Candidates from films that contain nitrogen with a prescribed surface energy

This section describes a search among 9 films that contain nitrogen for a surface energy of 2.274 J/m² (tolerance 0.070 J/m²). Candidates were calculated sequentially with RPBE in SIESTA. The mean nearest-neighbour distance of each candidate, as known from earlier calculations, is listed in the table below.

```
candidate      crystal structure    film  mean nearest-neighbour distance (Å)
CsLaNF(11-20)                R3m   7.7 Å                                2.490
Al2PN(11-20)                 R3m   5.2 Å                                1.996
InN(001)               rock salt   9.4 Å                                2.360
Ti7C2N5(001)                C2/m  13.2 Å                                2.056
Ti2N(001)                 rutile   4.6 Å                                1.981
ZrN(001)               rock salt   4.6 Å                                2.267
VN(10-10)              NiAs type   7.1 Å                                2.021
TiMoN2(11-20)              P-6m2   5.2 Å                                1.989
LuN(110)               rock salt  10.1 Å                                2.257
```

The choice of the next candidate draws on earlier results for films that contain nitrogen, in which a larger mean nearest-neighbour distance was mostly accompanied by a lower surface energy.

The first candidate is CsLaNF(11-20), for which the surface energy comes out at 0.463 J/m². Being below the target, this result points to a smaller mean nearest-neighbour distance. TiMoN2(11-20), with 1.989 Å, was therefore calculated next and gives 1.331 J/m². As the result falls short of the target, we turned to Ti2N(001), whose mean nearest-neighbour distance is smaller (1.981 Å). The calculated value is 2.512 J/m². After three runs, the search was stopped without a match. On the basis of the results obtained and the rule used to guide the search, the crystal sought should have a mean nearest-neighbour distance between 1.981 Å and 1.989 Å, but none of the untried candidates falls within this range. The closest value found was that of Ti2N(001), at 2.512 J/m².